For Al3Cu2Ru5 (P2/m), the pressure is sought that brings the lattice parameter b to 2.8915 Å, within 0.0040 Å, using PBEsol calculations in GPAW 26.7.0. No setting other than 0, 5, 10, 15 and 20 GPa can be run.

The first run, at 0 GPa, gives 2.9614 Å. The value so far is too high. Since pressure usually shortens the lattice parameters, the next run uses 5 GPa, which gives 2.9403 Å. A straight line through the last two runs reaches the target at about 16.6 GPa. The nearest available setting, 15 GPa, gives 2.9043 Å. By a linear estimate the target lies at about 18.6 GPa. The run at 20 GPa, the nearest setting, gives 2.8889 Å. That result meets the target of 2.8915 Å within the tolerance. The search stops after four runs.